The aim is to find the strain along [001] under uniaxial stress at which La2AlRuO6 (I4/m) has a density of 7.023 g/cm³, within 0.005 g/cm³. Each run is a MACE-MPA-0 calculation in MACE 0.3.16. No settings other than -2.4, -1.2, 0, +1.2 and +2.4 % can be run.

The first run, at 0 %, gives 6.977 g/cm³.

The search moves to −2.4 %, because the value is too low and stretching a crystal usually lowers its density. At −2.4 % the result is 7.024 g/cm³.

That meets the target of 7.023 g/cm³. Search complete.